# Selecting from crystals that contain cadmium by target band gap

This brief searches 13 crystals that contain cadmium for a band gap of 2.2 eV within 0.1 eV. Candidates are calculated one by one with HSE06@PBE in GPAW 26.7.0. Before the calculations, the structures were relaxed using PBEsol. Each candidate's mean atomic mass is known in advance:

| candidate | structure | mean atomic mass (u) |
|---|---|---|
| Zn8Cd2TeSeS8 | Pm | 60.5 |
| MgAlGa3CdS8 | R3m | 45.0 |
| Mg4ZnCdO6 | P1 | 30.9 |
| ZnCd3S4 | Pm | 66.4 |
| Mg3Cd5O8 | Pm | 47.7 |
| RbKY2Cd2As4 | Cm | 82.7 |
| Mg5CdO6 | R3 | 27.5 |
| CdSnSe2 | R3m | 97.3 |
| Cd2As3P | C2 | 80.1 |
| Cd2SiGeN4 | P2_1 | 47.7 |
| MgZn2CdSe4 | Cm | 72.9 |
| Ba2CdHgTe4 | Pmn2_1 | 137.3 |
| Cd3Br2Cl2F2 | Fmmm | 67.3 |

In crystals that contain cadmium, as earlier results show, a smaller band gap mostly accompanies a higher mean atomic mass. The search uses this as a guide.

1. Candidate one is Cd3Br2Cl2F2: 3.5 eV.
2. The last result is too high, so a crystal with a higher mean atomic mass comes next: CdSnSe2, at 97.3 u. It gives 1.1 eV.
3. A linear estimate from the last two results places the target near a mean atomic mass of 83.5 u. The closest remaining candidate is RbKY2Cd2As4, at 82.7 u, which gives 1.4 eV.
4. That is too low. The next candidate has a lower mean atomic mass: MgZn2CdSe4 (72.9 u), which gives 2.2 eV.

That matches the target of 2.2 eV within the tolerance, so this is the crystal looked for, found after four runs.